# Finding the strain along [001] under uniaxial stress that gives MnIrSb (half-Heusler) a chosen volume per atom

We want to find the strain along [001] under uniaxial stress at which MnIrSb (half-Heusler) has a volume per atom of 18.959 Å³, give or take 0.010 Å³. To get there we run MACE-MPA-0 calculations in MACE 0.3.16. The list of possible settings is short: -2.4, -1.2, 0, +1.2 and +2.4 %. Nothing outside that list can be run.

Starting at 0 %, we get 19.021 Å³. Here the physics tells us where to go: stretching a crystal usually gives it more volume. Our value is too high, so we step to -1.2 % and get 18.960 Å³. This is close enough to 18.959 Å³, and we can stop after two runs.